Exercise: choosing from crystals that contain zinc by minimum direct gap

Out of 9 crystals that contain zinc, the aim was to find one with a minimum direct gap of 1.537 eV, allowing 0.040 eV. Candidates were calculated one after another with PBE+U in Quantum ESPRESSO 7.5. All crystal structures had been relaxed beforehand with PBEsol.

The known mean atomic mass of each candidate is given below.

| candidate | structure | mean atomic mass (u) |
|---|---|---|
| Zn2SeS | P-4m2 | 60.45 |
| MgZnCd2O4 | P3m1 | 47.31 |
| ScZn3InO6 | R3m | 41.08 |
| MgZn4O5 | I-4m2 | 36.58 |
| MgZn2O3 | I-4m2 | 33.84 |
| MgZn2Se3 | I-4m2 | 65.33 |
| Mg4ZnCdO6 | P-3m1 | 30.92 |
| Zn2Cd2SeS3 | P3m1 | 66.34 |
| Zn2GeO3 | Imm2 | 41.90 |

Earlier data on crystals that contain zinc showed a higher mean atomic mass mostly paired with a smaller minimum direct gap. The next candidate was chosen with this in mind.

1. The first candidate was Zn2Cd2SeS3, whose minimum direct gap came out as 0.864 eV.
2. Since the value was below the target, the search moved to a lower mean atomic mass with MgZnCd2O4, at 47.31 u, which gave 0.218 eV.
3. The calculation for MgZnCd2O4 moved the result away from the target. The rule of thumb had not held here, so mean atomic mass could not be the whole story, and we went on. Since the value was below the target, the search moved to a lower mean atomic mass with MgZn2O3, at 33.84 u, which gave 1.927 eV.
4. Treating the last two results as lying on a straight line suggested a mean atomic mass of about 36.91 u, so MgZn4O5, with 36.58 u, was calculated next, yielding 1.545 eV.

This crystal met the target within the tolerance, and the search ended after four runs.